# Finding the pressure at which SrAl2PbO6 (P4/mmm) reaches a wanted mean nearest-neighbour distance

At which pressure does the mean nearest-neighbour distance of SrAl2PbO6 (P4/mmm) reach 2.024 Å, within 0.002 Å? We answer this with PET-OMAD-S calculations in UPET. Runs can be performed at 0, 1.5, 3 and 6 GPa, but not at any intermediate setting.

At 0 GPa, the first result is 2.039 Å. Given that pressure usually brings the atoms closer together, we step from a result that is too high to 3 GPa. There we find 2.023 Å. This matches the target of 2.024 Å within the tolerance, so the search ends.